The task is to determine at which strain along [100] under uniaxial stress the mean nearest-neighbour distance of ZrHfTi2Si4Ge4 (C2) comes to 2.588 Å within 0.004 Å. Each run is a PBEsol calculation in GPAW 26.7.0. In this exercise the calculations can be carried out only at the settings -2.4, -1.2, 0, +1.2 and +2.4 %, so the answer must be chosen from among these values.

Our first run is made at 0 %, and it gives 2.625 Å. So far the value is too high. Since stretching a crystal usually moves its atoms apart, the next setting should lie on the side that corrects this, and we therefore try −2.4 %, which gives 2.586 Å.

That is close enough to 2.588 Å to meet the tolerance, and the search is therefore finished. An interpolation between the runs places the exact value of 2.588 Å at about −2.28 %.